At which strain along [0001] under uniaxial stress does the density of Ti3Al2W3C4 (P3m1) equal 8.971 g/cm³, within 0.007 g/cm³? MACE-MPA-0 calculations in MACE are used to answer this. Runs are available at -1.6, -0.8, 0, +0.8 and +1.6 % and at no intermediate or further settings.

A first run at +1.6 % results in 8.937 g/cm³.

So far the result is too low. From physics, stretching a crystal usually lowers its density. Accordingly, +0.8 % was run next, and it gave 8.974 g/cm³.

The result is within the tolerance, which ends the search. In total, two runs were needed.

An interpolation between the runs gives about +0.865 % for exactly 8.971 g/cm³.